Among 10 crystals of space group R3m we look for a crystal whose effective electron mass is 0.53 mₑ to within 0.01 mₑ. Each candidate is calculated separately with r2SCAN+D3(BJ), using VASP.

For each candidate, the table lists the minimum direct gap obtained in earlier calculations.

```
candidate	minimum direct gap (eV)
Mg2PCl	0.63
Al2TeSe	1.82
HgPbTe2	0.90
MoH3F3	3.47
BiSbSe3	0.38
Mg2PBr	0.84
HgPbSe2	0.87
Mg2PI	1.62
GaIn3Se2S2	0.90
W4Se7S	1.59
```

The choice is guided by a trend seen in earlier results for crystals of space group R3m: where the minimum direct gap is larger, the effective electron mass is mostly larger.

The first candidate is MoH3F3. Its effective electron mass comes out as 2.89 mₑ. Since the value exceeds the target, we turn to a crystal with a smaller minimum direct gap, GaIn3Se2S2 (0.90 eV). Its result is 0.18 mₑ. The last value is too low. Choosing a larger minimum direct gap leads to W4Se7S, with a minimum direct gap of 1.59 eV, which gives 0.54 mₑ. The search ends here after three runs: this crystal meets the target.